A density of states near the Fermi level of 0.685 states/eV per atom is wanted, within 0.030 states/eV per atom. The candidates are 10 crystals that contain ruthenium. Each is calculated in turn, with PBE in SIESTA. For the structures, an earlier relaxation with PBEsol was used. The table below gives the known mean atomic mass of every candidate.

<table>
<tr><th>candidate</th><th>structure</th><th>mean atomic mass (u)</th></tr>
<tr><td>TaRuO4</td><td>Cmmm</td><td>57.67</td></tr>
<tr><td>FeRu2Sn</td><td>Heusler</td><td>94.17</td></tr>
<tr><td>NaRu3Si2</td><td>P6/mmm</td><td>63.73</td></tr>
<tr><td>CuRu</td><td>WC type</td><td>82.31</td></tr>
<tr><td>Ti2RuBiO6</td><td>R3</td><td>50.18</td></tr>
<tr><td>VRuSi4</td><td>P4/mmm</td><td>44.06</td></tr>
<tr><td>SrCaRuO4</td><td>I4mm</td><td>41.82</td></tr>
<tr><td>Fe2RuBiO6</td><td>R3</td><td>51.77</td></tr>
<tr><td>ZrRuAs</td><td>P-62m</td><td>89.07</td></tr>
<tr><td>CoNi4Ru3</td><td>P2/m</td><td>74.61</td></tr>
</table>

Earlier results are available for crystals that contain ruthenium. They show that those with a higher mean atomic mass mostly have a higher density of states near the Fermi level, and the candidates are chosen accordingly.

The search begins with NaRu3Si2. It gives 0.987 states/eV per atom. The value is too high. The next candidate, Ti2RuBiO6, has a lower mean atomic mass (50.18 u). For it, 0.325 states/eV per atom is obtained. A straight line through the last two results puts the target at a mean atomic mass of about 57.55 u. Of the crystals left, TaRuO4 comes nearest, with 57.67 u. It gives 0.616 states/eV per atom. The search ends without a match. From the results so far and the search rule, the wanted crystal should have a mean atomic mass between 57.67 u and 63.73 u. No untried candidate falls in this range. The closest result was obtained for TaRuO4, at 0.616 states/eV per atom.